Selection from point defects in crystals that contain selenium by change in volume per atom

To identify which of 10 point defects in crystals that contain selenium reaches a change in volume per atom of -0.694 % within 0.100 %, the change in volume per atom is calculated candidate by candidate with SG4 as implemented in VASP. As a starting point, the distance to the site's neighbours of each candidate, as determined in earlier calculations, is shown below.

| candidate | crystal structure | defect | mean distance to neighbours (Å) |
|---|---|---|---|
| MgSe | zinc blende | Sn-doped, cell of 54 atoms | 2.8338 |
| In2Ni3Se2 | R-3m | S-doped, cell of 28 atoms | 2.1443 |
| Cu2ZnSnSe4 | I-42m | Hf-doped, cell of 40 atoms | 2.5294 |
| In2CuAgTe2Se2 | C2 | Sb-doped, cell of 32 atoms | 2.6852 |
| InCuSe2 | I-42d | 10% W | 2.3959 |
| Ti5Se4 | I4/m | S-doped, cell of 27 atoms | 2.4877 |
| MgCu2SiSe4 | Pmn2_1 | S-doped, cell of 32 atoms | 2.2840 |
| CdAg2SnSe2S2 | Fmm2 | O-doped, cell of 32 atoms | 2.2403 |
| GaInCuAgSe4 | I-4 | Pb-doped, cell of 32 atoms | 2.8890 |
| CdAg2SnSeS3 | Cm | 8.33% Cl | 2.7687 |

Earlier results for point defects in crystals that contain selenium show that those with a larger distance to the site's neighbours mostly have a larger change in volume per atom. This trend was used to guide the choice of candidates.

1. A value of -0.267 % is found for the first candidate, Sb-doped In2CuAgTe2Se2.
2. The result lies above the target. Accordingly, Hf-doped Cu2ZnSnSe4, whose distance to the site's neighbours of 2.5294 Å is smaller, is calculated next and gives -0.283 %.
3. The value is too high, and S-doped Ti5Se4, having a smaller distance to the site's neighbours of 2.4877 Å, is therefore examined. It gives -0.793 %.

This crystal meets the target within the tolerance and is thus the one being looked for.